**Dependence of the density of BaTiO3 (P6_3/mmc) on the strain along [1-100] under uniaxial stress**

This section determines the strain along [1-100] under uniaxial stress that brings the density of BaTiO3 (P6_3/mmc) to 5.93 g/cm³, to within 0.01 g/cm³, using PET-MAD-S 1.6 as implemented in UPET 0.3.1. Calculations are available only at the settings -2, -1, 0, +1 and +2 %.

Starting at 0 %, the calculation produces 5.88 g/cm³. The value so far is too low. Since stretching a crystal usually lowers its density, the next run used -1 %, which gave 5.91 g/cm³. From the last two runs, a linear estimate puts the target at roughly -1.7 %. At -2 %, the nearest setting available, the result is 5.94 g/cm³. The result falls within the tolerance, which ends the search after three runs.

All of the runs described so far are collected in the following table in the order in which they were made.

| strain (%) | density (g/cm³) |
|---|---|
| 0 | 5.88 |
| -1 | 5.91 |
| -2 | 5.94 |